# Finding the strain along [0001] under uniaxial stress that gives Co3Ni3Pt (R3m) a target mean nearest-neighbour distance

The goal is the strain along [0001] under uniaxial stress that brings the mean nearest-neighbour distance of Co3Ni3Pt (R3m) to 2.4711 Å, within 0.0020 Å. We calculate with PET-OMat-S in UPET. Runs exist only at the following settings: -2, -1, 0, +1 and +2 %.

We start at 0 % and obtain 2.4886 Å.

So far the result is too high. Because stretching a crystal usually moves its atoms apart, the next run uses −1 % and obtains 2.4779 Å.

From a linear estimate through the last two points, the target lies near −1.6 %. We take −2 %, the nearest setting, and get 2.4672 Å.

The search ends without a match. The target of 2.4711 Å lies between the results for the neighbouring settings −2 % and −1 %, yet both miss the tolerance. Of the two, −2 % comes closest with 2.4672 Å. Linear interpolation puts the target at roughly −1.6 %.

All runs mentioned above appear in the table below, from first to last.

| strain (%) | mean nearest-neighbour distance (Å) |
|---|---|
| 0 | 2.4886 |
| −1 | 2.4779 |
| −2 | 2.4672 |